We sought the biaxial strain in the (0001) plane at which the mean nearest-neighbour distance of Na6BiP (P-6m2) reaches 2.9672 Å to within 0.0010 Å, using PET-OMAD-S calculations in UPET. Runs are available at 0, +0.75, +1.5 and +2.25 % and at no other settings.

The first calculation, at 0 %, gave 2.9503 Å.
The value obtained so far was too low. Since stretching a crystal usually moves its atoms apart, the next run used +1.5 %, which gave 2.9646 Å.
Since the step did not go far enough, the next point was taken beyond it, at +2.25 %, giving 2.9720 Å.
No setting met the tolerance. The target of 2.9672 Å lies between the results for +1.5 % and +2.25 %, which are neighbouring settings, but neither result is close enough. The nearer of the two is +1.5 %, with 2.9646 Å, and linear interpolation between them places the target at about +1.76 %.

The following table gathers every run mentioned in this section, arranged in the order in which each was made.

| strain (%) | mean nearest-neighbour distance (Å) |
|---|---|
| 0 | 2.9503 |
| 1.5 | 2.9646 |
| 2.25 | 2.9720 |